Among 12 crystals of three elements, the aim is to find one with a band gap of 2.7 eV, within 0.1 eV. The band gap is calculated with PBE+U in GPAW, one candidate at a time. The geometries used here come from an earlier relaxation with PBE. The table below lists the candidates together with their mean atomic mass, which is already known.

```
candidate	mean atomic mass (u)
MnSnO3 (R3c)	44
Li3SbO4 (Pmn2_1)	26
MnFe2O4 (spinel)	33
ZnBe3O4 (Amm2)	20
Cd2As2O7 (C2/m)	44
V3C2F (P-4m2)	33
NaCrF3 (Cmcm)	26
MgCoO2 (P3m1)	29
MgCd5O6 (Cm)	57
InCuO2 (P6_3/mmc)	53
MnPbO4 (Cmmm)	54
TaVSe5 (Pm)	90
```

For crystals of three elements, the band gap has mostly decreased as the mean atomic mass increased in earlier results. The choice of the next candidate follows this pattern.

The calculation begins with MnPbO4 and yields 0.0 eV.

Too low a value calls for a lower mean atomic mass. The candidate Li3SbO4, with 26 u, is calculated next and gives 2.8 eV.

With this result the sought crystal is found. The search is complete.